The task was to find the biaxial strain in the (0001) plane that brought the density of NaS (P-62m) to 1.966 g/cm³, within 0.007 g/cm³. Calculations were done with PBE in GPAW. The search was limited to the settings for which runs were possible, namely -2, -1, 0, +1 and +2 %.

Starting at 0 %, we obtained 1.999 g/cm³. So far the value had been too high. As stretching a crystal usually lowers its density, the search continued at +1 %, where the result was 1.966 g/cm³. This met the target of 1.966 g/cm³ within the tolerance after two runs in total.